Finding the biaxial strain in the (001) plane that gives GaAlAs2 (P-4m2) the minimum direct gap we want

Suppose we want the minimum direct gap of GaAlAs2 (P-4m2) to be 0.810 eV, give or take 0.008 eV. What biaxial strain in the (001) plane is needed? Calculations with WC, using Elk, will tell us. Note for beginners: the structures were not relaxed with the same method. That step was done beforehand with PBE. We are limited to a fixed set of settings here, namely -2, -1, 0, +1 and +2 %, so no other values can be chosen.

A first run at +1 % returns 0.642 eV.

That is too low, and a single run cannot tell us which way to go, so we make a second run at +2 %. It gives 0.507 eV.

A straight line through the last two runs reaches the target at about −0.2 %. The nearest setting available is 0 %, which gives 0.738 eV.

Fitting a straight line to the last two runs puts the target at about −0.6 %. Running at the nearest available setting, −1 %, we obtain 0.783 eV.

The last two runs define a straight line, which crosses the target near −1.6 %. The closest setting on offer is −2 %. It gives 0.825 eV.

Neither −2 % nor −1 % gives a result within the tolerance, even though the target of 0.810 eV lies between them and they are adjacent settings. The closest result is 0.825 eV, from −2 %. If we join the two results with a straight line, the target is reached at about −1.6 %.